Runs with optB86b-vdW in VASP determine at which shear strain between [001] and [110] the mean nearest-neighbour distance of Mn2P (I4/mcm) comes to 2.268 Å, within 0.002 Å. The available settings are limited to 0, +1.2, +2.4 and +3.6 %.

At 0 %, the first run yields 2.279 Å.

With the value of the first run too high at the extreme setting, the search can proceed in one direction only. It continues with +2.4 %, giving 2.262 Å.

Fitting a straight line to the last two runs puts the target near +1.6 %. At +1.2 %, the nearest available setting, the result is 2.271 Å.

The target of 2.268 Å lies between the results for +1.2 % and +2.4 %, which are neighbouring settings, yet neither result is within tolerance. The search ends without a match. The nearest result, 2.271 Å, comes from +1.2 %. Linear interpolation places the target at about +1.6 %.